Target: density of In2S3 (R-3c) equal to 4.90 g/cm³ within 0.02 g/cm³, varying biaxial strain in the (11-20) plane. Method PBEsol, code GPAW. There are no runs outside -1.5, 0, +1.5 and +3 %, so intermediate settings cannot be checked.

First run, at 0 %: 4.95 g/cm³. The last value is too high, and stretching a crystal usually lowers its density. The next setting is therefore +3 %, with a result of 4.80 g/cm³. A straight-line estimate through the last two runs gives about +1.0 %. Running the nearest setting, +1.5 %, yields 4.87 g/cm³. The search ends without a setting inside the tolerance. 4.90 g/cm³ lies between the results of the neighbouring settings 0 % and +1.5 %. Of the two, +1.5 % is closer, with 4.87 g/cm³. Drawing a straight line between both results gives about +0.9 % at the target.